Hf3Nb5C2N6 (Amm2): setting the mean nearest-neighbour distance through the choice of biaxial strain in the (001) plane

To find the biaxial strain in the (001) plane at which Hf3Nb5C2N6 (Amm2) has a mean nearest-neighbour distance of 2.198 Å (within 0.001 Å), I ran a series of PBE calculations in VASP 6.6.1. Please keep in mind that only -1, 0, +1 and +2 % can be computed. Intermediate settings are not accessible.

At +2 %, the calculation gives 2.217 Å.

Because stretching a crystal usually moves its atoms apart, and the current value is too high, the appropriate next step is +1 %. The run there gives 2.213 Å.

The last step went the right way but not far enough, so the next run was at 0 %, further on. It gave 2.207 Å.

Linearly, the target would be reached at about -1.5 %. The nearest setting available is -1 %, and it yields 2.198 Å.

That is close enough to the target of 2.198 Å, and the search concludes after four runs.

The table that follows lists each of the runs described above, in the order in which they were carried out.

\begin{tabular}{lr}
\hline
strain (\%) & mean nearest-neighbour distance (Å) \\
\hline
2 & 2.217 \\
1 & 2.213 \\
0 & 2.207 \\
-1 & 2.198 \\
\hline
\end{tabular}